**A search over crystals of space group Amm2 for a chosen mean nearest-neighbour distance**

In this exercise we look among 12 crystals of space group Amm2 for one with a mean nearest-neighbour distance of 2.0206 Å, within 0.0300 Å. The mean nearest-neighbour distance is calculated for one candidate at a time with MACE-MPA-0 in MACE. The mean atomic mass of every candidate is known in advance and is given in the following table.

| candidate | mean atomic mass (u) |
|---|---|
| Ta2NbN3 | 83 |
| CrWB2 | 64 |
| SrLaSn8 | 118 |
| YGa3N4 | 44 |
| TaMoSi2Ge2 | 80 |
| MnAl2Re3 | 111 |
| Cr2MoCN2 | 40 |
| Sc3Ta3Al2N2 | 76 |
| Cd4SeS3 | 78 |
| BaZr3Pb2O9 | 65 |
| Si12GeSnC10 | 27 |
| RbKTa2O6 | 58 |

We can guide the search with a trend seen in earlier results for crystals of space group Amm2: where the mean atomic mass is higher, the mean nearest-neighbour distance is mostly larger as well. We start with BaZr3Pb2O9, whose mean nearest-neighbour distance comes out as 2.1678 Å. Because the value is above the target, we look for a lower mean atomic mass and take RbKTa2O6 (58 u). Its result is 2.1476 Å. Too high. A crystal with a lower mean atomic mass should bring us closer, so we try YGa3N4 with 44 u, which gives 2.0003 Å. This crystal is therefore the one we were looking for, and the search ends here.